The change in volume per atom of SnTe (rock salt) depends on the pressure. The aim is a value of -1.14 %, within 0.10 %. The runs use r2SCAN in GPAW. Calculations are available only at 0.5, 1, 1.5 and 2 GPa.

The starting point is 1.5 GPa. There the value is -3.11 %. The value so far is below the target. The direction of change is not yet known. A second run at 1 GPa gives -2.12 %.

The straight line through the last two points gives 0.51 GPa. The nearest possible setting is 0.5 GPa. There the value is -1.09 %. The target of -1.14 % is reached within the tolerance. The search ends after three runs.